Using SIESTA with LDA, we locate the biaxial strain in the (0001) plane at which Ca3BBr3N2 (R32) reaches a minimum direct gap of 3.32 eV to within 0.01 eV. The geometries stem from an earlier relaxation at the r2SCAN level. The available settings are limited to 0, +1, +2 and +3 %.

At 0 %, the first calculation yields 3.35 eV. Because the first run already sits at the end of the available range and its result is too high, the search continues on the one remaining side with +2 %, which yields 3.27 eV.

A linear estimate from the last two runs places the target near +0.8 %. We run the closest available setting, +1 %, and obtain 3.32 eV. This value is within the tolerance, which ends the search.